Here we search among 8 crystals of space group F-43m that contain palladium for a formation energy of −0.247 eV/atom. A result within 0.010 eV/atom counts as a match. We calculate the candidates one after another with LDA in VASP 6.6.1.

The table below lists the mean nearest-neighbour distance of each candidate, known from earlier calculations.

```
candidate	mean nearest-neighbour distance (Å)
CuAgPdSn	2.7177
Be5Pd	2.2029
InAuPdSb	2.9264
InCoCuPd	2.5957
InAgAuPd	2.7802
InCu4Pd	2.5261
BaSrZrPdO6	2.1425
InAuPdSn	2.9098
```

Let us use what is already known about crystals of space group F-43m that contain palladium. For these crystals, earlier results show that a larger mean nearest-neighbour distance mostly comes with a higher formation energy, and this helps us decide which candidate to try.

We start with BaSrZrPdO6, whose formation energy comes out as −2.808 eV/atom. Since the value is too low, a crystal with a larger mean nearest-neighbour distance is chosen next. This is InAuPdSb, with 2.9264 Å, and it gives 0.091 eV/atom. If we draw a straight line through the last two results, it reaches the target at a mean nearest-neighbour distance of roughly 2.8350 Å. The closest remaining candidate is InAgAuPd (2.7802 Å), which gives −0.253 eV/atom. We can stop here: this crystal meets the target of −0.247 eV/atom.